Which of 10 crystals that contain indium has an isotopically pure lattice thermal conductivity at 300 K of 4.6 W/(m K), within 1.0 W/(m K)? The isotopically pure lattice thermal conductivity at 300 K is calculated for one candidate at a time with PBEsol in the unnamed plane-wave code.

The mean atomic mass of each candidate is already known and is listed below:

| candidate | structure | mean atomic mass (u) |
|---|---|---|
| In3Sb2P | Imm2 | 103 |
| Al2In3N5 | R3m | 47 |
| Al3Ga2InAs6 | P3m1 | 65 |
| In3AsP2 | P-4m2 | 80 |
| GaIn5BiP5 | Pmm2 | 84 |
| AlInP2 | Pmn2_1 | 51 |
| In2CuAgTe4 | I-4 | 114 |
| AlInBP3 | Cm | 41 |
| AlGa2In2Sb5 | I-4m2 | 100 |
| AlGa2In2P5 | I-4m2 | 55 |

Earlier results for crystals that contain indium show that those with a higher mean atomic mass mostly have a lower isotopically pure lattice thermal conductivity at 300 K. This guides the choice of the next candidate.

1. The first candidate is AlInP2, with an isotopically pure lattice thermal conductivity at 300 K of 27.0 W/(m K).
2. Since the value is too high, the search turns to a higher mean atomic mass, choosing AlGa2In2Sb5 (100 u). It gives 10.9 W/(m K).
3. To bring the value down, a crystal with a higher mean atomic mass is chosen: In2CuAgTe4, at 114 u. It gives 4.2 W/(m K).

With this result the target is met, and the search among the crystals is complete.